The question was which of 11 films that contain gallium had a minimum direct gap of 1.993 eV, within 0.060 eV. The minimum direct gap was calculated for one candidate at a time with PBE in the unnamed plane-wave code. Values of mean nearest-neighbour distance from earlier calculations were available for all candidates and are given below.

```
candidate,crystal structure,film,mean nearest-neighbour distance (Å)
AlGaCu2O4(11-20),P-3m1,7.4 Å,1.8587
Al6GaIn2N9(11-20),–,"10 Å, Ga at the surface",1.9024
Al3Ga3Sb2As4(010),Cm,12.5 Å,2.5125
AgGaS2(110),I-42d,6.1 Å,2.3059
LuGaO3(11-20),R3c,5.4 Å,1.9680
Al3GaInAs5(11-20),R3m,6.2 Å,2.4867
ScAlGaN3(010),C2/c,13.9 Å,2.0575
Al5Ga5In5Sb6As9(010),–,"10 Å, Sb at the surface",2.5389
Ca4LiGaAs4(010),Cm,6.4 Å,2.6579
Ga2SiGeO7(010),Cm,12.2 Å,1.7415
AlGa2In2As5(11-20),R3m,8.4 Å,2.5219
```

The choice of candidates followed earlier results for films that contain gallium, in which a larger mean nearest-neighbour distance mostly came with a smaller minimum direct gap.

Al6GaIn2N9(11-20) was calculated first. Its minimum direct gap was 1.397 eV.

The value lay below the target, so Ga2SiGeO7(010), with a smaller mean nearest-neighbour distance (1.7415 Å), followed. It gave 2.041 eV.

The search ended with Ga2SiGeO7(010), whose result of 2.041 eV met the target of 1.993 eV. In total, two runs were made.